Let us find the biaxial strain in its plane at which Al2SeS (single layer) reaches a mean nearest-neighbour distance of 2.4065 Å, to within 0.0020 Å. We try settings one at a time, calculating each with VASP at the PBE+D3 level. The available settings are limited to -1.5, -0.75, 0, +0.75 and +1.5 %.

At 0 %, the first calculation gives 2.3912 Å. With the result too low, we use a piece of physics: stretching a crystal usually moves its atoms apart. That puts the next setting at +0.75 %, and the calculation gives 2.3992 Å. The last two runs define a straight line that meets the target at around +1.43 %. At +1.5 %, the closest setting, we get 2.4074 Å. This is within the tolerance, so the search ends here.